# Finding the biaxial strain in the (11-20) plane at which TiMo3 (R-3m) reaches a wanted in-plane stress

This search targets an in-plane stress of -2.04 GPa (within 0.40 GPa) for TiMo3 (R-3m), varying the biaxial strain in the (11-20) plane. All runs use SevenNet-0 in SevenNet. Runs can be performed at -3, -1.5, +1.5 and +3 %, but not at any intermediate setting.

We start at +1.5 %, which gives 2.32 GPa. So far the value is too high. We know that more stretching needs more tensile stress, so the search continues with -3 % and obtains -3.81 GPa.

A linear estimate from the last two results points to about -1.7 %, so we run at -1.5 % and obtain -1.91 GPa. This lies within the tolerance, which completes the search.